Here we search for the biaxial strain in the (10-10) plane at which the volume per atom of La (hcp) equals 37.56 Å³ to within 0.06 Å³, using r2SCAN in the unnamed plane-wave code. We can only run the calculation at -2.25, -1.5, -0.75 and 0 %.

To begin with, we calculate at 0 % and get 37.92 Å³. With the value too high at this point, the physics helps: stretching a crystal usually gives it more volume. Following that, the next setting is -1.5 %, which gave 37.19 Å³. A linear estimate based on the last two runs gives about -0.74 %. The closest available choice is -0.75 %, which yields 37.56 Å³. That falls within the tolerance, which finishes the search after three runs.